At which share of N replaced by P does the volume per atom of BN (wurtzite) reach 5.8 Å³? A deviation of 0.3 Å³ is allowed. The runs use PBEsol in VASP. The settings at which a calculation may be performed are restricted to 0, 37.5, 50, 75 and 100 %.

The first result is 11.5 Å³. It comes from the run at 100 %. The first value was too high. It came from a setting at the end of the range. Every other setting lies on the same side. We try 75 % and get 10.0 Å³. The last two runs give a straight line. That line hits the target at roughly 5 %. So the next run is at 0 %. It yields 5.9 Å³. This is within the tolerance. The search ends here.